**Which of the crystals of space group Pm that contain phosphorus has the wanted formation energy**

Which of 14 crystals of space group Pm that contain phosphorus gives a formation energy of −0.197 eV/atom? We accept results within 0.010 eV/atom. Calculations use PBE in Quantum ESPRESSO 7.5, one candidate at a time. The table below shows the volume per atom for each candidate. These values come from earlier calculations.

| candidate | volume per atom (Å³) |
|---|---|
| AlGa3In4PN7 | 14.59 |
| Ga2In3SbAsP3 | 26.57 |
| Ga4In2Sb3As2P | 28.16 |
| Ga4In2As5P | 25.11 |
| Al2AsP | 22.16 |
| AlGa2InP4 | 22.24 |
| Al2Ga6P7N | 19.52 |
| Na2PH2Cl | 18.70 |
| Ga4SbAs2P | 24.51 |
| In4SbAs2P | 30.40 |
| Ga8As3P5 | 21.89 |
| K2PH4N | 18.74 |
| Al4SbAs2P | 24.36 |
| GaIn5P6 | 25.40 |

Earlier results for crystals of space group Pm that contain phosphorus show a trend. Those with a larger volume per atom mostly have a higher formation energy. We use this to guide the choice.

The first candidate is Na2PH2Cl. Its formation energy comes out as −0.612 eV/atom.

The result is below the target. The next candidate should have a larger volume per atom. We take In4SbAs2P, whose volume per atom is 30.40 Å³, and get −0.183 eV/atom.

Drawing a straight line through the last two results gives a volume per atom of about 30.02 Å³. We pick Ga4In2Sb3As2P, whose volume per atom of 28.16 Å³ is closest. It gives −0.190 eV/atom.

This crystal meets the target of −0.197 eV/atom within the tolerance. We stop here, after three runs.